The search covers 12 point defects in crystals that contain mercury, with the aim of finding a change in volume per atom of 3.24 % (tolerance 0.20 %). Candidates were calculated one after another with LDA in VASP 6.6.1.

For each candidate, the distance to the site's neighbours is available from earlier calculations and is given in the following table.

| candidate | crystal structure | defect | mean distance to neighbours (Å) |
|---|---|---|---|
| Hg8Te2Se3S3 | P3m1 | Br-doped, cell of 48 atoms | 2.9361 |
| Hg2TeS | R3m | Au-doped, cell of 28 atoms | 2.5285 |
| Li4HgRh2Si | R3m | Ga-doped, cell of 32 atoms | 2.5434 |
| Cd3HgTe2Se2 | Pmm2 | 12.5% As, −1% biaxial strain in the (001) plane | 2.5531 |
| HgPbTeS | R3m | Li-doped, cell of 32 atoms | 2.6702 |
| ZnHg2Te3 | Imm2 | Cd-doped, cell of 30 atoms | 2.7754 |
| Hg3Te2Se | P3m1 | I-doped, cell of 24 atoms | 3.0573 |
| HgZnTe2 | R3m | In-doped, cell of 28 atoms | 2.8339 |
| Hg4TeSe2S | Amm2 | 25% Cu | 2.4136 |
| ZnHgTeSe | R3m | 25% Au | 2.6175 |
| HgCdTe2 | P3m1 | In-doped, cell of 36 atoms | 2.8239 |
| CdHgS2 | Cm | 8.33% Cl | 2.7530 |

The choice of candidates relied on earlier results for point defects in crystals that contain mercury, in which the change in volume per atom is mostly larger where the distance to the site's neighbours is larger.

First, Au-doped Hg2TeS was calculated. The result is −1.87 %. Since the value falls short of the target, In-doped HgZnTe2 was taken next because of its larger distance to the site's neighbours of 2.8339 Å. The result is 2.44 %. A straight line through the last two points reaches the target at a distance to the site's neighbours of about 2.8906 Å. Among the candidates not yet calculated, Br-doped Hg8Te2Se3S3 (2.9361 Å) is closest and yields 1.01 %. Br-doped Hg8Te2Se3S3 moved the result away from the target. The distance to the site's neighbours thus does not fully govern the outcome, and the search was continued. To raise the result, a candidate with a larger distance to the site's neighbours was selected: I-doped Hg3Te2Se, with 3.0573 Å. It gives 3.30 %. This crystal is the one sought, and the search ends after four runs.